This memo tracks a search over 10 crystals that contain hafnium. Target band gap: 2.476 eV, within 0.100 eV. Runs use r2SCAN in Quantum ESPRESSO, one crystal at a time. All geometries come from a prior relaxation with PBE.

The table lists the known mean atomic mass of each candidate.

| candidate | mean atomic mass (u) |
|---|---|
| HfTiSi2C4 (P3m1) | 41.3 |
| Hf2CoP (P2_1/m) | 111.7 |
| ZrHfTi3W3Si8 (Pmm2) | 74.3 |
| Ba3HfTi2O9 (Pmm2) | 55.3 |
| HfH2 (fluorite) | 60.2 |
| ZrHfCoP (Pm) | 89.9 |
| ZrHfSiO6 (P3m1) | 43.8 |
| Y2ZrHfO7 (Imma) | 50.9 |
| HfTi3O8 (Immm) | 37.5 |
| HfC (WC type) | 95.3 |

The choice follows a trend seen in earlier results. For crystals that contain hafnium, those with a higher mean atomic mass mostly have a smaller band gap.

The first run is on Hf2CoP. It gives 0.000 eV.

Too low, so we look for a lower mean atomic mass. ZrHfTi3W3Si8 has 74.3 u. It gives 0.000 eV.

The result is below target. We move to a lower mean atomic mass and pick HfTi3O8 (37.5 u). Result: 2.450 eV.

The target was 2.476 eV. This crystal meets it, so the search stops.